We look for the biaxial strain in the (0001) plane at which Cd2PI (R3m) has a maximum zone-centre phonon frequency without LO shift of 304.64 cm⁻¹, within 0.10 cm⁻¹, and run PET-OMat-S+D3(BJ) calculations in UPET to find it. Runs exist only at the following settings: -1.5, -1, -0.5 and 0 %.

We start at 0 % and obtain 304.91 cm⁻¹.

A value that is too high at the outermost setting leaves only one direction open. The search therefore tries -1 % next and obtains 300.39 cm⁻¹.

With the target between the values at -1 % and 0 %, we try -0.5 % next. It gives 304.61 cm⁻¹.

The result is close enough to the target, and no further run is needed.